## Search for the pressure that gives ZrMoSiGe (Pmmm) a target lattice parameter a

The question is at which pressure the lattice parameter a of ZrMoSiGe (Pmmm) reaches 3.474 Å, within 0.003 Å. Calculations with rev-vdW-DF2 in CP2K answer it. Runs are possible only at the following settings: 0, 3, 6 and 12 GPa.

Run 1: 0 GPa. Result: 3.507 Å.

Status: the value is too high. Known relation: pressure usually shortens the lattice parameters. Next setting: 6 GPa. Result: 3.476 Å. This value is within the tolerance around the target of 3.474 Å. The search is complete after two runs.